For MoB2 (P6/mmm), the question was at which pressure its volume per atom would equal 8.32 Å³, within 0.03 Å³. It was answered with PET-OMAD-S calculations run in UPET. Runs were possible only at 0, 5, 10, 15 and 20 GPa.

At 0 GPa, the first result was 8.63 Å³.
The value so far was too high. Since pressure lowers the volume per atom, the next run used 5 GPa, which gave 8.47 Å³.
A linear estimate from the last two runs put the target at about 9.7 GPa, so the next run was at 10 GPa, the closest setting available. It gave 8.31 Å³.
Since this lay within the tolerance, the search was complete.